### Pressure required for a given volume per atom of MoB (I4_1/amd)

Calculations with SCAN+rVV10 in VASP are used to find the pressure that brings the volume per atom of MoB (I4_1/amd) to 10.05 Å³ within 0.01 Å³. Only the following settings can be evaluated: 0, 2, 4 and 6 GPa.

At 0 GPa, the initial run gives 10.23 Å³. With the result too high, the next setting is chosen on the side indicated by physics: pressure lowers the volume per atom. The run at 4 GPa returns 10.11 Å³.

Drawing a straight line through the two most recent results gives an estimate of about 6.0 GPa. At 6 GPa, the nearest setting available, the value is 10.05 Å³. This satisfies the tolerance, and the search is concluded.

A summary of the runs, arranged in the order in which they were made, is given in the following table.

```json
[
  {"pressure (GPa)": 0, "volume per atom (Å³)": 10.23},
  {"pressure (GPa)": 4, "volume per atom (Å³)": 10.11},
  {"pressure (GPa)": 6, "volume per atom (Å³)": 10.05}
]
```